It is to be found which of 13 films with (010) faces reaches a minimum direct gap of 0.596 eV to within 0.070 eV. For this, LDA calculations in CP2K are run on one candidate at a time. The following table lists the mean nearest-neighbour distance of the candidates, taken from earlier calculations.

| candidate | crystal structure | film | mean nearest-neighbour distance (Å) |
|---|---|---|---|
| AlIn2SbP2(010) | Imm2 | 10.7 Å | 2.5007 |
| NaNO2(010) | Imm2 | 10.8 Å | 1.5254 |
| Al2GaAs2P(010) | Imm2 | 5.9 Å | 2.3813 |
| Al2GaN3(010) | – | 14 Å, Al at the surface | 1.8598 |
| TiSnO4(010) | Cmmm | 13.3 Å | 1.9376 |
| AlIn2P3(010) | Cc | 10.5 Å | 2.3887 |
| SnPb4Se5(010) | R-3m | 8.6 Å | 2.7900 |
| Al2In2BAs5(010) | Cm | 4.0 Å | 2.2696 |
| GaIn2P3(010) | Imm2 | 18.2 Å | 2.4074 |
| SnSiO4(010) | Cmmm | 12.9 Å | 1.8310 |
| GaIn2As3(010) | Imm2 | 12.6 Å | 2.5038 |
| TiO2(010) | Pbca | 13.9 Å | 1.8505 |
| Al5SbAs2P2(010) | Imm2 | 4.0 Å | 2.3548 |

Earlier results for films with (010) faces show that those with a larger mean nearest-neighbour distance mostly have a smaller minimum direct gap. This trend is used to guide the choice of candidates.

A first calculation was made for TiSnO4(010), giving 1.846 eV. The last result lies above the target, which points to a crystal with a larger mean nearest-neighbour distance. GaIn2As3(010), at 2.5038 Å, produces 0.469 eV. According to a straight line through the last two results, a mean nearest-neighbour distance of about 2.4516 Å is needed. The nearest remaining candidate, GaIn2P3(010) (2.4074 Å), gave 0.946 eV. A linear estimate from the last two results places the target near a mean nearest-neighbour distance of 2.4781 Å. The closest remaining candidate is AlIn2SbP2(010), at 2.5007 Å, for which 0.600 eV was obtained. With this result, the crystal sought is identified, and the search is stopped.